Task: determine the strain along [100] under uniaxial stress for which the maximum atomic spin moment of Al2CoCu (P4/mmm) equals 0.05 μB to within 0.03 μB, using AM05 calculations in SIESTA. Before these calculations, the structures were relaxed with PBE. The runs are restricted to -1.5, -0.75, 0, +0.75 and +1.5 %, and no other settings are available.

Starting at 0 %, the calculation gives 0.23 μB. The value is above the target. With a single run the direction is unknown, so we try +1.5 %, which gives 0.30 μB.

The last step went the wrong way, so we go to -0.75 %, on the other side. It gives 0.14 μB. A straight line through the two latest results meets the target near -2.02 %, so the next run is at -1.5 %: 0.00 μB. So no available setting reaches 0.05 μB within the tolerance: -1.5 % and -0.75 % are neighbours whose results lie on either side of it. We settle on -1.5 %, the closer of the two, with 0.00 μB. By linear interpolation the target corresponds to about -1.23 %.